Finding the biaxial strain in the (001) plane that gives SiGe5N8 (Pm) a chosen density

We want to find the biaxial strain in the (001) plane at which SiGe5N8 (Pm) has a density of 4.882 g/cm³, give or take 0.009 g/cm³. To do so, we run calculations with r2SCAN in VASP 6.6.1. It helps to keep in mind that the calculations cover just -1.5, -0.75, 0, +0.75 and +1.5 %, and nothing beyond these settings.

The search opens at 0 %, with a result of 4.968 g/cm³. It is known that stretching a crystal usually lowers its density. Because the result obtained so far is too high, the next run uses +0.75 %, and it yields 4.924 g/cm³. Drawing a straight line through the two most recent results points to about +1.47 %. We take the closest setting, +1.5 %, and get 4.880 g/cm³. The target of 4.882 g/cm³ has now been reached closely enough, and the search finishes after three runs.